The thickness of a film with (001) faces at which CaC2 (I4/mmm) reaches a target electron affinity

We look for the thickness of a film with (001) faces at which the electron affinity of CaC2 (I4/mmm) reaches 4.63 eV within 0.04 eV, and answer this with LDA calculations in PySCF. The crystal structures come from an earlier relaxation with r2SCAN. Calculations are possible at 6.3, 9.5, 12.7 and 15.8 Å and at no intermediate or further settings.

At 6.3 Å, the first run yields 3.98 eV.

A first result below the target at the outermost setting leaves only one direction open. The search therefore turns to 9.5 Å and finds 4.53 eV.

Continuing in the same direction, we calculate at 12.7 Å and get 4.65 eV.

This is close enough to the target of 4.63 eV, which ends the search after three runs.